## Mean nearest-neighbour distance of Ge2N2O (Cmc2_1) as a function of share of Ge replaced by Si

Which share of Ge replaced by Si brings the mean nearest-neighbour distance of Ge2N2O (Cmc2_1) to 1.6755 Å, within 0.0060 Å? PBE calculations in VASP 6.6.1 are made at several settings to find out. Runs are available only at 0, 25, 50, 75 and 100 %.

At 50 %, the first result is 1.7072 Å.

The value is above the target. To find the direction, a second run is made at 25 %, giving 1.7457 Å.

A linear estimate from the last two results puts the target near 71 %. The closest setting is 75 %, which gives 1.6916 Å.

A linear estimate points to roughly 90 %, so the next run is at the nearest setting, 100 %. It gives 1.6769 Å.

The target of 1.6755 Å is met within the tolerance, and the search is complete.

The table below lists all runs described above, in the order in which they were made.

```
share replaced (%)	mean nearest-neighbour distance (Å)
50	1.7072
25	1.7457
75	1.6916
100	1.6769
```